This entry records a search among 16 crystals that contain zirconium for one with a longitudinal speed of sound of 5.1 km/s, within 0.1 km/s. Candidates are calculated one after another with PBEsol, using VASP.

Previously calculated values of the volume per atom are as follows for each candidate.

```
candidate             volume per atom (Å³)
ZrSiO4 (F-43m)                        23.4
Zr3VC4 (Pm-3m)                        11.8
Zr3HfNi4Sn4 (P-43m)                   18.6
Zr4CN3 (Pm-3m)                        12.0
ZrNb2MoN4 (P-3m1)                     10.8
ZrZn3 (Cu3Au type)                    16.1
SrZrO2 (R3m)                          18.7
ZrCoP (half-Heusler)                  14.9
ZrCdAu6Se6 (R3)                       24.2
ZrPdSi (P-62m)                        16.1
ZrHfTiGeO8 (P2)                       12.5
ZrC (rock salt)                       12.7
ZrV3 (Fm-3m)                          15.0
ZrRu2Si2 (I4/mmm)                     15.3
ZrSiO (P4/nmm)                        13.0
Zr2GaSb3 (P-4m2)                      21.9
```

For crystals that contain zirconium, previous results suggest that the longitudinal speed of sound is mostly lower when the volume per atom is larger, and the candidates are chosen with this in mind.

The first calculation, for ZrC, gives a longitudinal speed of sound of 8.3 km/s. As the result is too high, the search moves to a larger volume per atom, choosing SrZrO2 (18.7 Å³). This gives 5.1 km/s. This is the crystal that matches 5.1 km/s, so the search finishes here.